The candidates are 15 crystals of three elements. The goal is a band gap of 0.8 eV, within 0.1 eV. We calculate the band gap of one candidate after another, with GLLB-SC in GPAW 26.7.0. Relaxation of the structures was done earlier, with PBE. Known values of the mean atomic mass for all candidates:

| candidate | structure | mean atomic mass (u) |
|---|---|---|
| MgZnTe2 | P-4m2 | 86.2 |
| ZrSnO4 | I4_1/amd | 45.7 |
| Ti5SnN8 | R-3m | 33.6 |
| CdZnS2 | Pmn2_1 | 60.5 |
| TlBiSe2 | R-3m | 142.8 |
| ScInO3 | P6_3/mmc | 41.6 |
| Al5InSb6 | P31m | 81.7 |
| HfSnO4 | P-4m2 | 60.2 |
| CdZnS2 | R3m | 60.5 |
| ZnSiN2 | P3m1 | 30.4 |
| Ga6AsP5 | Pmm2 | 54.0 |
| GaInP2 | Pmc2_1 | 61.6 |
| HgPbS2 | R3m | 118.0 |
| MgZnSe2 | P6_3mc | 61.9 |
| Cd2SeS | Ima2 | 84.0 |

Among crystals of three elements, earlier results link mean atomic mass and band gap. A higher mean atomic mass mostly means a smaller band gap. We pick candidates on that basis. We begin with Ti5SnN8 and get 2.0 eV. The value is too high. A higher mean atomic mass should help, so we try MgZnSe2 (61.9 u). It gives 2.8 eV. MgZnSe2 went the wrong way, against the rule of thumb. The mean atomic mass alone does not decide the result. We continue. Since the result is above target, HgPbS2 is chosen for its higher mean atomic mass of 118.0 u. It gives 1.4 eV. Draw a straight line through the last two results. It meets the target at a mean atomic mass of about 142.0 u. So we try TlBiSe2, whose mean atomic mass is 142.8 u. It gives 0.9 eV. So this is the crystal we wanted. It meets 0.8 eV.